We seek the biaxial strain in the (0001) plane at which AlBSb2 (R3m) has a volume per atom of 24.200 Å³, to within 0.040 Å³. The volume per atom is calculated with r2SCAN using GPAW. Consider only 0, +0.75, +1.5 and +2.25 %, since runs at any other setting are not possible here.

Start with +0.75 %. The result is 23.902 Å³. The value so far is too low. Since stretching a crystal usually gives it more volume, the next setting is +2.25 %. It gives 24.477 Å³. A linear estimate based on the last two runs gives about +1.53 %. At +1.5 %, the nearest available setting, the result is 24.189 Å³. This lies within the tolerance, and the search ends.